This section asks what thickness of a film with (101) faces brings the band gap of NaGaTe2 (I4/mcm) to 0.91 eV. A tolerance of 0.02 eV applies, and the calculations use r2SCAN in VASP 6.6.1. Before these calculations, all structures had been relaxed with PBEsol. Calculations are available only at 7.8, 10.4, 13 and 15.5 Å.

A first run at 10.4 Å gives 1.19 eV. The result lies above the target. A single run gives no direction, so the next run is at 7.8 Å. This yields 1.37 eV. The value moved away from the target. A run on the opposite side, at 13 Å, gives 1.08 eV. Since the last step fell short, the setting is pushed further to 15.5 Å. The result is 0.92 eV. This meets the target of 0.91 eV within the tolerance. Four runs were needed in total.